For WSiGe (I4mm), we search for the pressure that gives a lattice parameter c of 7.877 Å within 0.006 Å. The calculations use r2SCAN in the unnamed plane-wave code. Only the settings 0, 3, 6 and 12 GPa are open to calculation.

The first run, at 0 GPa, gives 7.993 Å.

The current result is too high. It is known that pressure usually shortens the lattice parameters. The search accordingly steps to 3 GPa, where the value becomes 7.960 Å.

A straight line through the last two runs reaches the target at about 10.5 GPa. The nearest available setting is 12 GPa, and it gives 7.874 Å.

This lies within the tolerance of the target, so the search ends.